Setting the maximum gap near the Fermi level of BN (sheet) by adjusting the share of B replaced by Si

I search for the share of B replaced by Si at which the maximum gap near the Fermi level of BN (sheet) comes to 2.29 eV, accepting a deviation of 0.02 eV. Each run is an r2SCAN calculation in the unnamed plane-wave code. The settings available to me are 0, 6.25, 11.11 and 25 %, and nothing in between.

At 11.11 % I obtain 2.26 eV. The value is below the target. To learn which direction raises it, I run a second point at 0 % and get 5.23 eV. With the target between the values at 0 % and 11.11 %, I go to 6.25 % and find 2.35 eV. No setting meets the tolerance. 6.25 % and 11.11 % are neighbours and bracket the target of 2.29 eV, yet both miss it. I take 11.11 % as the closest, with 2.26 eV, and note that linear interpolation puts the target at about 9.5 %.